## Which biaxial strain in the (0001) plane gives AgAu2Sn (P-6m2) the wanted strain normal to the plane

This search looks for the biaxial strain in the (0001) plane at which the strain normal to the plane of AgAu2Sn (P-6m2) comes to 3.1 %, within 0.3 %, using LDA in Quantum ESPRESSO. Only the settings -2, -1, +1 and +2 % are available for runs.

A first run at +2 % returns -2.8 %. The value so far is too low. Since a crystal that is stretched in a plane usually gets thinner across it, the search moves to +1 %, which gives -1.7 %. Since the last step did not go far enough, the next run lies beyond it, at -1 %, and gives 1.7 %. A straight line through the last two runs reaches the target at about -1.8 %. The nearest available setting is -2 %, which gives 3.0 %. With the result inside the tolerance around the target of 3.1 %, the search finishes after four runs.